Which pressure puts the maximum zone-centre phonon frequency without LO shift of SrCaSi (Pnma) at 301.5 cm⁻¹, allowing 3.0 cm⁻¹ either way? Runs with PET-OMAD-S in UPET provide the answer. The calculations could be run only at 0, 2, 4 and 8 GPa.

At 0 GPa, the first calculation yields 240.0 cm⁻¹. Starting at one end of the range gave a value below the target. The search can now only go in one direction. It continues with 4 GPa. The result there is 270.8 cm⁻¹. The last two runs define a straight line. It hits the target at roughly 8.0 GPa. At 8 GPa, the nearest setting, the value is 300.8 cm⁻¹. This result is close enough to the target of 301.5 cm⁻¹. The search is over after three runs.